The goal is a uniaxial stress of 1.763 GPa for GaIn3N4 (P3m1), within 0.300 GPa. We look for the strain along [0001] under uniaxial stress that gives it. The runs use PET-OMat-S in UPET. There are runs at -1.6, -0.8, +0.8 and +1.6 %. Those are the only settings we can use.

The first run is at -1.6 %. It gives -3.210 GPa. The value came out too low. What we know is that more stretching needs more tensile stress. So +0.8 % is the sensible next step. It gives 1.567 GPa. This meets the target 1.763 GPa within the tolerance. No more runs are needed.